The target is a maximum zone-centre phonon frequency without LO shift of 1084.99 cm⁻¹, with a tolerance of 9.00 cm⁻¹, and the candidates are 10 crystals of space group C2 that contain oxygen. Their maximum zone-centre phonon frequency without LO shift is calculated one by one with rigid-ion Morse in LAMMPS.

The table below lists the candidates together with their mean atomic mass, which is already known.

```
candidate   mean atomic mass (u)
SiSn3O8                       43
ZnSi2SnO7                     32
Zr6SiGeO16                    38
ZnGe3O7                       36
Si3GeO8                       24
CaZn2O3                       36
ZnSi2GeO7                     28
Si2SnO6                       30
MgSi2GeO7                     24
Si3SnO8                       28
```

Earlier results for crystals of space group C2 that contain oxygen indicate that a higher mean atomic mass mostly goes together with a lower maximum zone-centre phonon frequency without LO shift. The choice of candidates was based on this.

The first calculation is made for ZnSi2SnO7 and gives 1003.67 cm⁻¹. This is too low, so a crystal with a lower mean atomic mass is tried next: Si3SnO8, whose mean atomic mass is 28 u. It gives 1057.08 cm⁻¹. With the result too low, Si3GeO8 is chosen next for its lower mean atomic mass of 24 u. It gives 1082.61 cm⁻¹. The result agrees with the target of 1084.99 cm⁻¹ within the tolerance, and the search among the crystals ends here.